The search concerns BPO4 (I-4) and asks which biaxial strain in the (001) plane brings its density to 2.837 g/cm³, within 0.006 g/cm³. The answer is obtained from PBE+D3(BJ) calculations in GPAW. Calculations are available only at -3, -2, -1 and 0 %.

Initially, a run is made at 0 %. It returns 2.756 g/cm³. Stretching a crystal usually lowers its density, as is known. As the value so far is too low, the search continues with -2 %, which produces 2.835 g/cm³. This lies within the tolerance, and no further runs are required.